Among 10 sheets that contain selenium, one with a minimum direct gap of 0.34 eV, within 0.06 eV, was sought. Candidates were calculated one after another with PBE+D3(BJ), using GPAW 26.7.0.

The following table lists the mean nearest-neighbour distance of every candidate, as obtained in earlier calculations.

| candidate | form | mean nearest-neighbour distance (Å) |
|---|---|---|
| Al2TeSe | single layer | 2.55 |
| Ga6SeS5 | single layer | 2.37 |
| WSe2 | 2 layers | 2.54 |
| PtTeSe | single layer | 2.59 |
| Bi2Te2Se | 3 layers | 3.05 |
| ZrHf3Se4S4 | single layer | 2.59 |
| Sb2TeSe2 | turned 180°, Se over Sb | 2.90 |
| HfSe2 | turned 180°, Se over a hollow | 2.69 |
| ZrHf3Se8 | 2 layers | 2.67 |
| SiSeS | single layer | 2.38 |

The choice of candidates followed earlier results for sheets that contain selenium, in which a larger mean nearest-neighbour distance mostly came with a smaller minimum direct gap.

First, Ga6SeS5 was taken, giving a minimum direct gap of 2.43 eV. Too high. The search moved to a larger mean nearest-neighbour distance and chose Bi2Te2Se, at 3.05 Å, which gave 0.37 eV. The crystal therefore met the requirement, and the search stopped here.